Using r2SCAN in GPAW 26.7.0, I look for the share of Lu replaced by Sc at which LuOs2 (P6_3/mmc) reaches a formation energy of −0.4387 eV/atom, within 0.0010 eV/atom. Available settings: 0, 25, 50, 75 and 100 %. Calculations at other settings are not possible.

The first run, at 50 %, gives −0.4296 eV/atom. Too high so far. I probe 0 % to see which way the value moves, and obtain −0.4209 eV/atom. The value moved away from the target, so I go the other way, to 75 %. It gives −0.4360 eV/atom. Fitting a straight line to the last two runs, I expect the target near 88 %. The run at 100 %, the nearest option, gives −0.4434 eV/atom. Outcome: no suitable setting. 75 % and 100 % are neighbouring settings whose results enclose −0.4387 eV/atom, but each misses the tolerance. Best of the two is 75 % (−0.4360 eV/atom). By linear interpolation the target would be met at about 84 %.